Biaxial strain in the (11-20) plane required for a target volume per atom in Co5Pd (P-6m2)

Sought: the biaxial strain in the (11-20) plane that gives Co5Pd (P-6m2) a volume per atom of 11.90 Å³ ± 0.03 Å³. Method: PET-OMat-S. Program: UPET. Calculations are available only at -2.4, -1.2, 0, +1.2 and +2.4 %.

Run 1: 0 %, result 11.72 Å³. It is known that stretching a crystal usually gives it more volume. As the value so far is too low, the search continued with +2.4 %. The result was 12.10 Å³. A straight line through the last two results puts the target near +1.1 %. At +1.2 %, the nearest setting available, the value is 11.91 Å³. This is within the tolerance of the target, and the search ends.